**Picking a crystal from the crystals that contain lead by its band gap**

Question for this entry: which of the 13 crystals that contain lead reaches a band gap of 2.656 eV (within 0.100 eV)? Each candidate gets its own SCAN calculation in VASP. Before these runs, the structures were relaxed with r2SCAN.

Known beforehand for all candidates: the mean atomic mass, as follows.

```
candidate,structure,mean atomic mass (u)
Sr2TiPbO6,P4/mmm,52.63
SiGePbO6,P2,44.88
HfSi3PbO9,P-6c2,43.85
Pb2As2O7,Fd-3m,61.48
BaHfSnPbO6,P4mm,73.77
BaSrZrPbO6,F-43m,61.94
Ge12SnPb3,Pm,100.74
MgPb2TeSe2,I4/mmm,120.71
BaSrPb2O6,P4/mmm,73.53
Rh3Pb2S2,R-3m,112.46
TiPbTeO2,P4/mmm,82.93
Cd3Pb3Se4S2,P4mm,111.57
CaTi2PbO6,P4/mmm,43.90
```

From what I have seen before for crystals that contain lead, the band gap tends to fall as the mean atomic mass rises. I pick candidates on that basis. First run: HfSi3PbO9, with a band gap of 3.936 eV. Too high. I moved to BaSrPb2O6, whose mean atomic mass is higher (73.53 u), and got 0.000 eV. By a straight line through the last two points, the target lies at a mean atomic mass of about 53.50 u. Of the candidates left, Sr2TiPbO6 is closest with 52.63 u. It gives 0.540 eV. The result is below the target, so I picked CaTi2PbO6, with a lower mean atomic mass of 43.90 u. Result: 1.968 eV. Stopping the search. By the guiding rule and what I have computed, the mean atomic mass of the crystal I am after should sit between 43.85 u and 43.90 u. None of the remaining candidates lies there. Closest so far: CaTi2PbO6, at 1.968 eV.